The question is which shear strain between [110] and [001] brings the mean nearest-neighbour distance of Al4GaIr5 (P4/mmm) to 2.5436 Å, within 0.0030 Å. Calculations with r2SCAN in VASP answer it. The available settings are limited to 0, +1.5, +3 and +4.5 %.

At 0 % the result is 2.5973 Å. Run one sat at the edge of the available settings and came out too high. With one side left to search, +3 % is next. Result: 2.5621 Å.

A straight line through the last two runs reaches the target at about +4.6 %. The nearest available setting, +4.5 %, gives 2.5431 Å. The result lies within tolerance. Total: three runs.